# Crystals of space group Cc that contain nitrogen: screening by band gap

The aim is to find which of 10 crystals of space group Cc that contain nitrogen has a band gap of 2.6 eV, within 0.1 eV. The band gap is calculated for one candidate at a time with r2SCAN in the unnamed code.

The candidates and their mean nearest-neighbour distances, taken from earlier calculations, are as follows.

| candidate | mean nearest-neighbour distance (Å) |
|---|---|
| HfSi2N4 | 1.7555 |
| YPd3I2N2 | 2.1988 |
| SiSnN2O | 1.7320 |
| ZrSiN2O | 1.7267 |
| SiGe5N8 | 1.7949 |
| TiSiN2O | 1.7057 |
| HfSiN2O | 1.7215 |
| ScAlInN3 | 1.9714 |
| Ca2MgN2 | 2.1845 |
| YScAlN3 | 1.9862 |

Earlier results for crystals of space group Cc that contain nitrogen show that a larger mean nearest-neighbour distance mostly goes with a smaller band gap. This tendency guided the choice of candidates. Starting with ScAlInN3, the calculated value is 2.8 eV. The value exceeds the target. The next candidate therefore has a larger mean nearest-neighbour distance: Ca2MgN2, at 2.1845 Å, which gives 1.4 eV. The straight line through the two latest results indicates a mean nearest-neighbour distance of about 2.0018 Å. Among those left, YScAlN3, at 1.9862 Å, is nearest. It yields 2.6 eV. Its value lies within the tolerance, and it is thus the crystal sought.